The question is which pressure gives PdTe2 (CdI2 type) a basal-plane Drude plasma energy of 6.25 eV, within 0.02 eV. It is answered by calculations with PBEsol, carried out in GPAW. Calculations are available only at the following settings: 0, 1, 2 and 3 GPa.

A first calculation at 0 GPa gives 5.91 eV. The first run was made at a setting at one end of the range, and its value was too low, so only settings on one side remain. The next run therefore uses 1 GPa, which gives 6.12 eV.

A linear estimate based on the last two runs gives about 1.6 GPa. Taking the nearest available setting, 2 GPa, the result is 6.24 eV. That is close enough to 6.25 eV, and no further runs are made. In total three runs were needed.

The following table gives each of these runs in turn, in the order in which they were carried out.

```
pressure (GPa)  basal-plane Drude plasma energy (eV)
0                                               5.91
1                                               6.12
2                                               6.24
```